The question considered here is which of 11 films that contain molybdenum reaches a surface energy of 2.046 J/m² to within 0.070 J/m². Calculations in CP2K with PBE address it, candidate by candidate.

Earlier calculations provide the mean nearest-neighbour distance for every candidate. These values are collected below.

```
candidate       crystal structure    film  mean nearest-neighbour distance (Å)
WMoO4(010)                   Cmmm   7.0 Å                                1.945
Mo2N(10-11)                  R-3m  12.2 Å                                2.121
WMo(001)                     Imma   4.4 Å                                2.584
TaNbMo2(110)              Heusler   4.5 Å                                2.653
TiMoN2(10-10)               P-3m1   7.4 Å                                2.086
WMoN(110)                  I4_1md   6.0 Å                                2.003
W3Mo2Si10(001)               Fmmm  11.4 Å                                2.548
WMoSi2Ge2(010)               Amm2   4.6 Å                                2.546
MoSi2(0001)                P6_222   8.8 Å                                2.501
W2Mo(001)                    Fmmm   6.7 Å                                2.687
CaMoO4(001)                I4_1/a   8.7 Å                                1.897
```

In selecting candidates, use is made of the observation, based on earlier results for films that contain molybdenum, that a larger mean nearest-neighbour distance is mostly associated with a higher surface energy.

For WMoO4(010), the first crystal considered, the surface energy comes out as 1.141 J/m².

To raise the result, a candidate with a larger mean nearest-neighbour distance is selected, namely Mo2N(10-11) (2.121 Å). It yields 2.271 J/m².

A straight line through the last two results places the target at a mean nearest-neighbour distance of about 2.086 Å. Of the remaining candidates, TiMoN2(10-10) comes nearest, with 2.086 Å, and it gives 1.998 J/m².

The result matches the target of 2.046 J/m² within the tolerance, so this crystal is identified as the one sought.